Goal: find the pressure at which Sb (Pm-3m) has a Fermi velocity of 15.55 ×10⁵ m/s (±0.01 ×10⁵ m/s). All runs used WC+SOC in FLEUR MaX-R8.1. All structures had been relaxed with PBEsol before these runs. Runs are only available at 0, 0.5, 1, 1.5 and 2 GPa.

At 0 GPa the result is 15.48 ×10⁵ m/s.

Since the starting run used an extreme setting and fell short, everything left lies on one side of it. 0.5 GPa is next and gives 15.55 ×10⁵ m/s.

That is within the tolerance, so the search stops here.